## Screening crystals that contain boron by minimum direct gap

Among 11 crystals that contain boron, one with a minimum direct gap of 1.467 eV is sought. The tolerance is 0.100 eV. Candidates are calculated one after the other with PBEsol in VASP. The formation energy of every candidate is known from earlier calculations. It is listed below.

| candidate | formation energy (eV/atom) |
|---|---|
| BaGaBO3F2 (P6_3/m) | −2.8719 |
| AlInBAs3 (Imm2) | 0.0163 |
| Sc2AlBN4 (Cm) | −1.2677 |
| GaIn2BN4 (Pm) | −0.1884 |
| B5SbAs2P2 (R3m) | −0.0226 |
| Ba3B2As4 (P2_12_12_1) | −0.5319 |
| LaSc3B4O12 (R32) | −3.1346 |
| LiSnBO4 (I-4) | −2.0663 |
| MgTiB2O6 (R-3) | −2.7784 |
| BPSe4 (I-4) | −0.0766 |
| YScB4N6 (Cm) | −1.3151 |

Earlier results for crystals that contain boron show a trend. Those with a higher formation energy mostly have a smaller minimum direct gap. This guides the choice. The rule applies only to crystals that contain boron. The first candidate is MgTiB2O6. Its minimum direct gap comes out at 2.963 eV. Too high. The next pick is YScB4N6, whose formation energy is higher, at −1.3151 eV/atom. The result is 2.091 eV. The last two results suggest, on a straight line, a formation energy of about −0.2680 eV/atom. The nearest candidate still open is GaIn2BN4 (−0.1884 eV/atom). Its result is 0.700 eV. Linear estimate: the target lies at a formation energy of about −0.8097 eV/atom. Among those left, Ba3B2As4 is closest, with −0.5319 eV/atom. It gives 1.379 eV. This crystal is the one sought. The search ends.